For TiSnS4 (single layer), which biaxial strain in its plane brings the mean nearest-neighbour distance to 2.5023 Å, within 0.0020 Å? We calculate it with PBE, using GPAW 26.7.0. Only -2, -1, 0, +1 and +2 % are possible settings for a run here.

The first calculation is at -2 %, and it gives 2.4704 Å. So far the result is too low. The physics helps here: stretching a crystal usually moves its atoms apart. Following that, we run -1 % and obtain 2.4779 Å. Fit a straight line to the last two results and the target lands at roughly +2.3 %. At +2 %, the nearest setting, we get 2.5013 Å. The result matches 2.5023 Å within the tolerance, which ends the search after three runs.